**Crystals that contain gallium screened for a target band gap**

Target: band gap of 0.64 eV, within 0.03 eV, among 9 crystals that contain gallium. Method PBE+D3(BJ), program CP2K 2026.2, one candidate per run. Prior to these calculations, all structures had been relaxed with PBEsol. Candidates and their mean atomic masses, known in advance:

| candidate | mean atomic mass (u) |
|---|---|
| GaInN2 (R3m) | 53.1 |
| AlGaInAs3 (P3m1) | 72.7 |
| GaIn2As3 (P3m1) | 87.4 |
| GaInAs2 (R3m) | 83.6 |
| GaSb (Pa-3) | 95.7 |
| Ga5As4P (R3m) | 67.9 |
| GaP (zinc blende) | 50.3 |
| GaB3SbAs3 (Ima2) | 56.1 |
| GaInP2 (R3m) | 61.6 |

Among crystals that contain gallium, earlier results indicate that a higher mean atomic mass mostly goes with a smaller band gap. The choice of candidates was guided by this.

First run, GaIn2As3: band gap 0.00 eV. To raise the value, Ga5As4P is calculated (mean atomic mass 67.9 u, lower): 0.63 eV. This crystal is the one sought, and the search ends here.